## Controlling the volume per atom of Zn5CdO6 (Pmm2) through the biaxial strain in the (001) plane

Calculations with PBE in VASP 6.6.1 were used to establish the biaxial strain in the (001) plane at which Zn5CdO6 (Pmm2) attained a volume per atom of 13.172 Å³, with a tolerance of 0.005 Å³. The grid of settings comprised 0, +0.8, +1.6 and +2.4 % only.

Starting at 0 %, we obtained 13.066 Å³.

The value obtained so far was too low. Since stretching a crystal usually gives it more volume, the next run used +1.6 %, which gave 13.147 Å³.

The straight line through the previous two runs crossed the target at about +2.09 %. At +2.4 %, the setting nearest to this, the value was 13.175 Å³.

The result met the target of 13.172 Å³ within the tolerance, so no further runs were made.